For AlBAsN (R3m), the biaxial strain in the (0001) plane that brings the density to 4.18 g/cm³ within 0.01 g/cm³ was sought through calculations with PET-OMat-S in UPET. No settings other than -3, -2, -1 and 0 % can be used in the calculations.

A first run was made at -1 % and gave 4.22 g/cm³. Because stretching a crystal usually lowers its density, a value that is too high indicates on which side the next setting should lie. Accordingly, 0 % was tried, with a result of 4.15 g/cm³. The search was concluded without success. Neighbouring settings -1 % and 0 % give results on either side of 4.18 g/cm³, but outside the tolerance. A linear estimate puts the target at roughly -0.4 %, while the best available result is 4.15 g/cm³, for 0 %.